Among 11 crystals that contain hafnium, one with a formation energy of -2.5848 eV/atom ± 0.1000 eV/atom is sought. Each candidate is calculated in turn, using PBEsol in GPAW. For each candidate, the mean nearest-neighbour distance is already available from earlier calculations. Values are listed below.

```
candidate     structure  mean nearest-neighbour distance (Å)
HfSnO4             Cmmm                                2.072
Hf8C5              R-3m                                2.262
HfSnO4           I4_1/a                                2.008
ZrHfSn2O6         Fm-3m                                2.228
ZrHfAsC          P4/mmm                                2.526
HfIn3N4           Pm-3m                                2.327
ZrHf3Nb2N6        P-3m1                                2.227
Sr2HfTiO6          Pmm2                                2.087
Hf3Ta3Al6C10      P-3m1                                2.101
HfNiMo             Imma                                2.634
HfSi5Ge6             Cm                                2.418
```

Guide for the choice: in earlier results on crystals that contain hafnium, those with a larger mean nearest-neighbour distance mostly had a higher formation energy.

The search begins with HfSi5Ge6, which gives 0.1105 eV/atom. Above target. HfSnO4 (I4_1/a), whose mean nearest-neighbour distance is smaller at 2.008 Å, gives -2.5948 eV/atom. This crystal satisfies the search for -2.5848 eV/atom. Total: two runs.